Crystals of three elements: picking one by its density

Out of 13 crystals of three elements, we look for one with a density of 12.5 g/cm³, within 0.3 g/cm³, and compute the density one candidate at a time with SevenNet-l3i5 in SevenNet. The table gives the mean atomic mass of each candidate, which we know from the start:

\begin{tabular}{lrr}
\hline
candidate & structure & mean atomic mass (u) \\
\hline
Lu2Mn2O7 & Fd-3m & 52 \\
Ga2InAs3 & Cmc2\_1 & 80 \\
ScAlN2 & Cm & 25 \\
Hf2MnCo & P4/mmm & 118 \\
VMoC & R3m & 53 \\
MgZn2Se3 & I-4m2 & 65 \\
Hf2In2O7 & C2/m & 64 \\
Mg4Sb2O & I4/mmm & 51 \\
NiRhAs & P4/nmm & 79 \\
MgGeO3 & C2/c & 29 \\
Mg3ZnF8 & Immm & 24 \\
HfSn3O8 & Pmmm & 55 \\
MoSnO5 & Amm2 & 42 \\
\hline
\end{tabular}

For crystals of three elements, earlier results tell us something useful: when the mean atomic mass is higher, the density is mostly higher too. So we let the mean atomic mass steer the search.

First up is Ga2InAs3. It comes out at 5.2 g/cm³. That lands too low. We choose Hf2MnCo, which has a higher mean atomic mass of 118 u, and get 12.4 g/cm³. Here we find it: this is the crystal we are after.